Finding the strain along [100] under uniaxial stress that gives AlGaIn2SbAs3 (Cm) a target density

The task was to determine at which strain along [100] under uniaxial stress AlGaIn2SbAs3 (Cm) has a density of 5.271 g/cm³ to within 0.006 g/cm³. I answered it with PBEsol runs in GPAW. Only the settings -4.5, -3, -1.5 and 0 % are open to me for calculations.

The first run, at 0 %, gave 5.193 g/cm³. So far the result is too low. It is known that stretching a crystal usually lowers its density. On that basis I continued with -1.5 %, which gave 5.231 g/cm³. From a straight line through the last two runs I expected the target near -3.1 %. The run at -3 %, the nearest setting, gave 5.268 g/cm³. The result lies within the tolerance of the target, so no further runs are needed.